At what biaxial strain in the (001) plane does ZnHgPI (Pmm2) reach a mean nearest-neighbour distance of 2.4720 Å, within 0.0020 Å? To find out, I run calculations with PBEsol in VASP. The calculations can be set up at -2, -1, 0, +1 and +2 %, and at no other settings.

At -2 % the result is 2.4462 Å.
The value so far is too low. Since stretching a crystal usually moves its atoms apart, the next run moves to -1 %, which gives 2.4547 Å.
A linear estimate from the last two points puts the target near +1.0 %. I run at +1 %, the closest setting, and get 2.4730 Å.
The result is within the tolerance, so no further runs are needed. The search took three runs in total.